At which biaxial strain in the (10-10) plane does the mean nearest-neighbour distance of LuYAl2O6 (P-3m1) reach 1.918 Å, within 0.002 Å? Calculations with PBEsol in VASP 6.6.1 answer this. The available settings are -2, -1, 0, +1 and +2 %, and no other values can be run.

We start at 0 %. The result is 1.929 Å. It is known that stretching a crystal usually moves its atoms apart. Since the value so far is too high, this points the search toward -2 %, and that setting gives 1.906 Å. The linear estimate from the last two runs is about -1.0 %. The closest setting we can use is -1 %, and there the result is 1.917 Å. The search is therefore complete after three runs, with the result within the tolerance.

The runs described so far are summarised in the following table, in the order they were made.

```
strain (%)  mean nearest-neighbour distance (Å)
0                                         1.929
-2                                        1.906
-1                                        1.917
```